# Finding the biaxial strain in the (0001) plane at which Fe2Ni3 (P-3m1) reaches a target mean nearest-neighbour distance

Calculations with EAM in LAMMPS are used to find the biaxial strain in the (0001) plane that brings the mean nearest-neighbour distance of Fe2Ni3 (P-3m1) to 2.383 Å, within 0.004 Å. Calculations can be done at -4.5, -3, -1.5 and 0 % and at no other setting.

The search begins at 0 %, with a result of 2.458 Å. It is known that stretching a crystal usually moves its atoms apart. With the current value too high, the search continues at -3 %, which yields 2.419 Å.

A linear estimate from the last two runs puts the target at about -5.8 %. The nearest available setting, -4.5 %, gives 2.381 Å. This is within the tolerance, and the search ends.